Identifying a crystal among crystals of three elements with a required band gap

The aim is to find, among 14 crystals of three elements, a crystal whose band gap is 2.76 eV to within 0.30 eV. Candidates are calculated one after another using PBE0 in VASP 6.6.1. Prior to these calculations, all structures were relaxed using PBEsol.

Known values of mean atomic mass for the candidates are listed in the following table.

| candidate | structure | mean atomic mass (u) |
|---|---|---|
| CdTiO3 | Pnma | 41.7 |
| Mg3Cd3As4 | P-42m | 71.0 |
| Mg3ZnO4 | R-3m | 25.3 |
| TaSbO4 | Cmmm | 61.1 |
| LaTaO4 | P-4m2 | 64.0 |
| LaNbO4 | P-4m2 | 49.3 |
| LiAgSe | P4/nmm | 64.6 |
| Ag3AsS3 | R3c | 70.7 |
| AgGaS2 | I-42d | 60.4 |
| GeSnO4 | P2_1/c | 42.6 |
| Na4TeO5 | P-1 | 30.0 |
| BaSrF4 | P4/nmm | 50.2 |
| LuPO4 | P6_222 | 45.0 |
| GeSnO4 | I4_1md | 42.6 |

Previous calculations on crystals of three elements show that a smaller band gap is mostly found together with a higher mean atomic mass. The next candidate is chosen with this in mind.

Calculation begins with Ag3AsS3, which gives 2.41 eV. The result is too low, so a crystal with a lower mean atomic mass is taken next: LiAgSe, with a mean atomic mass of 64.6 u. It gives 1.67 eV. LiAgSe does not follow the expected trend: its result lies further from the target. This shows that mean atomic mass is not all that counts. The search continues. Being too low, the last result points to a lower mean atomic mass. AgGaS2, with 60.4 u, is calculated next and gives 2.74 eV. This is the crystal that was sought, and the search ends here.